Among 10 crystals that contain gallium, one with a band gap of 0.7 eV, within 0.1 eV, is sought. The band gap is obtained with r2SCAN+rVV10 in VASP 6.6.1, one candidate per run. Before the present calculations, each structure was relaxed with PBE. Each candidate's mean atomic mass is known beforehand and is given in the table below.

\begin{tabular}{lrr}
\hline
candidate & structure & mean atomic mass (u) \\
\hline
GaIn3As2N2 & Cmm2 & 74.0 \\
AlGaIn2O6 & R3 & 42.2 \\
AlGaIn2As2N2 & P2 & 63.0 \\
Zr6Ga2Co & P-62m & 82.9 \\
GaCuSeS & Cc & 61.1 \\
Al2Ga3P5 & R3m & 41.8 \\
Lu2AlGaO6 & Cm & 54.3 \\
Al3GaB2As4P2 & Cm & 44.5 \\
YGa2N3 & P-3m1 & 45.1 \\
Ga5Sb3As2 & R3m & 86.4 \\
\hline
\end{tabular}

The candidates are crystals that contain gallium. For such crystals that contain gallium, earlier results link a higher mean atomic mass with a smaller band gap in most cases. The choice relies on this link.

GaIn3As2N2 is calculated first and gives 0.0 eV. Since the value is below the target, a crystal with a lower mean atomic mass is chosen next. This is AlGaIn2As2N2 (63.0 u), which gives 0.0 eV. Below target. Next is Lu2AlGaO6, chosen for its lower mean atomic mass (54.3 u), with the result 3.9 eV. Fitting a straight line to the last two points gives a target mean atomic mass near 61.4 u. GaCuSeS, with 61.1 u, is the nearest candidate left and gives 0.7 eV. This crystal is the one that was looked for, and the search ends here.